Exercise: the share of Sn replaced by Al that gives Sn (I4_1/amd) a chosen lattice parameter c

The lattice parameter c of Sn (I4_1/amd) is to reach 3.2119 Å, within 0.0030 Å, by a suitable choice of share of Sn replaced by Al. Calculations with PBE in VASP find it. The search is restricted to 0, 3.12, 6.25 and 12.5 %, since no other settings can be run.

A first run at 12.5 % yields 3.1636 Å. The first run, at an end of the range, falls short, so the remaining candidates all lie on one side of it. The next, 3.12 %, yields 3.2128 Å. This lies within the tolerance, so the search ends after two runs.